# Picking one of the crystals of space group Pm-3m that contain carbon by its density of states near the Fermi level

Among 8 crystals of space group Pm-3m that contain carbon, we want one whose density of states near the Fermi level is 0.38 states/eV per atom, within 0.01 states/eV per atom. The density of states near the Fermi level comes from r2SCAN-L calculations in VASP, one crystal at a time.

For every candidate, the mean atomic mass is known in advance. Here it is.

```json
[
  {"candidate": "Zr3TaC4", "mean atomic mass (u)": 62.8},
  {"candidate": "Hf3TaC4", "mean atomic mass (u)": 95.6},
  {"candidate": "HfV3C4", "mean atomic mass (u)": 47.4},
  {"candidate": "NbV3C4", "mean atomic mass (u)": 36.7},
  {"candidate": "TaV3C4", "mean atomic mass (u)": 47.7},
  {"candidate": "TaNb3C4", "mean atomic mass (u)": 63.5},
  {"candidate": "ZrV3C4", "mean atomic mass (u)": 36.5},
  {"candidate": "Ti3TaC4", "mean atomic mass (u)": 46.6}
]
```

This rule holds for crystals of space group Pm-3m that contain carbon in earlier results: if the mean atomic mass is higher, the density of states near the Fermi level is mostly lower. It guides the search. First we calculate Hf3TaC4. Its density of states near the Fermi level is 0.18 states/eV per atom. The value is below the target. So the next crystal should have a lower mean atomic mass. TaNb3C4 has 63.5 u, and it gives 0.37 states/eV per atom. This value is close enough to 0.38 states/eV per atom. We have found our crystal.